# Picking one of the crystals of four elements by its mean nearest-neighbour distance

We search 12 crystals of four elements for a mean nearest-neighbour distance of 2.752 Å, allowing 0.040 Å either way. One candidate at a time, the mean nearest-neighbour distance is calculated with PBE in VASP 6.6.1. Here is the mean atomic mass of each candidate, known before the search begins.

| candidate | mean atomic mass (u) |
|---|---|
| Al2InSb2As (P3m1) | 81.2 |
| LaYRu6B4 (P6/mmm) | 73.1 |
| AlGaInSb3 (P-4m2) | 96.1 |
| Li2VMn3O8 (C2/m) | 25.5 |
| La2AlTlO6 (P4/mmm) | 60.5 |
| HfSiGe2O8 (C2) | 40.0 |
| Mg2SiCO6 (R32) | 18.5 |
| Hf2WMoSi8 (C222) | 71.8 |
| RuPbSO2 (P4/mmm) | 74.5 |
| Ta3CoW2Mo3 (R3) | 139.7 |
| Cu2AuPdSn2 (Cmcm) | 111.3 |
| Ta2Nb4AsP5 (Cm) | 80.3 |

Earlier results for crystals of four elements show that those with a higher mean atomic mass mostly have a larger mean nearest-neighbour distance as well. We use this to guide the choice among the candidates.

First up is Mg2SiCO6. Its mean nearest-neighbour distance is 1.567 Å. The value lies below the target, so we turn to Cu2AuPdSn2, whose mean atomic mass of 111.3 u is higher. It comes out at 2.694 Å. We are too low, which points to a crystal with a higher mean atomic mass. With 139.7 u, Ta3CoW2Mo3 fits, and it gives 2.730 Å. So this crystal is the one we were searching for, and we can stop here.